Using LDA in Quantum ESPRESSO, we looked for the strain along [0001] under uniaxial stress at which the volume per atom of TiSiC2 (P3m1) equals 11.11 Å³ to within 0.01 Å³. Only the settings -2, -1, 0, +1 and +2 % are available for runs, so the search is limited to these.

The search begins at 0 %, where the value is 11.21 Å³.
Our current value is too high. Physics points the way here: stretching a crystal usually gives it more volume. Following that, we moved to -2 % and obtained 11.11 Å³.
With that, the result sits within the tolerance of the target, and the search closes after two runs.